# Matching a chosen density within crystals of space group Fmm2

A density of 4.1 g/cm³, to within 0.2 g/cm³, is wanted from among 14 crystals of space group Fmm2. The density is worked out in UPET 0.3.1 with PET-OMAD-S, one crystal at a time.

Below are the candidates and their already known mean atomic mass.

| candidate | mean atomic mass (u) |
|---|---|
| Al8Sb7As | 71 |
| Mg2Cd2Te3Se | 92 |
| Mg2Zn2Te3Se | 80 |
| Ga2Tl2TeSe2S | 108 |
| Rb2Zr2Au2PN3 | 82 |
| Mg2Hg2Te3Se | 114 |
| Si2Se3S | 54 |
| Al2In2AsP3 | 56 |
| W2MoSi5Ge | 75 |
| W2MoSi4Ge2 | 80 |
| Na3As2PBr2 | 51 |
| Si3Pb | 73 |
| Ba2Ru2N3F3 | 58 |
| In8Sb7As | 115 |

Earlier results suggest a rule for crystals of space group Fmm2. Those with a higher mean atomic mass mostly show a higher density, and the next candidate is picked accordingly. First candidate: In8Sb7As. It gives 5.7 g/cm³. Since the value is too high, Mg2Cd2Te3Se is chosen for its lower mean atomic mass of 92 u. Its result is 4.8 g/cm³. That is too high, so next comes a crystal with a lower mean atomic mass: Rb2Zr2Au2PN3, at 82 u. It gives 5.5 g/cm³. Rb2Zr2Au2PN3 does not follow the guide: its result is further off. Mean atomic mass alone does not decide the matter, and the search continues. Since the value is too high, Si3Pb is chosen for its lower mean atomic mass of 73 u. Its result is 4.7 g/cm³. A straight line through the two latest results meets the target at a mean atomic mass of about 66 u. Al8Sb7As (71 u) is the nearest still untried, and it gives 4.2 g/cm³. This is the crystal in question, and the search ends.